On the biaxial strain in the (100) plane required for a given density of WMo6C7 (Cm)

Calculations with PBE, performed in VASP 6.6.1, are used to determine the biaxial strain in the (100) plane at which WMo6C7 (Cm) attains a density of 9.67 g/cm³, to within 0.03 g/cm³. The set of settings at which calculations were possible is limited to -2, -1, 0, +1 and +2 %.

A first run is made at 0 %, giving 9.59 g/cm³.

At this stage the result is too low. It is known that stretching a crystal usually lowers its density, and the search therefore moves to -1 %. This setting gives 9.73 g/cm³. No setting satisfies the requirement. The target, 9.67 g/cm³, falls between the results obtained with the neighbouring settings -1 % and 0 %, and neither is within the tolerance. Setting -1 % comes nearest, with 9.73 g/cm³. Interpolating linearly between the two gives approximately -0.6 %.